The task: find, among 8 crystals that contain sulfur, a crystal whose effective hole mass equals 0.80 mₑ to within 0.10 mₑ. HSE06+D3(BJ) calculations in the unnamed code handle one candidate at a time. All structures were relaxed with r2SCAN+D3(BJ) before these calculations. The table below lists the band gap for each candidate, taken from earlier calculations.

| candidate | structure | band gap (eV) |
|---|---|---|
| HfTiS4 | P-3m1 | 0.886 |
| CS2 | Pnma | 3.747 |
| Pt2Sn3S10 | C2/m | 2.109 |
| H8C16S3 | P2_12_12_1 | 3.577 |
| ZrHfS4 | P-3m1 | 1.629 |
| H2C9S2I2N2 | P-1 | 2.120 |
| WMo3S8 | Imm2 | 1.405 |
| H3C4S2NO | P-1 | 1.841 |

We let earlier results guide the choice: for crystals that contain sulfur, the effective hole mass is mostly larger where the band gap is larger.

Pt2Sn3S10 comes first. Its effective hole mass is 1.37 mₑ. The result exceeds the target. Next comes H3C4S2NO, whose band gap is smaller at 1.841 eV, and it yields 0.77 mₑ. That matches the target 0.80 mₑ within the tolerance, and the search stops at this crystal after two runs.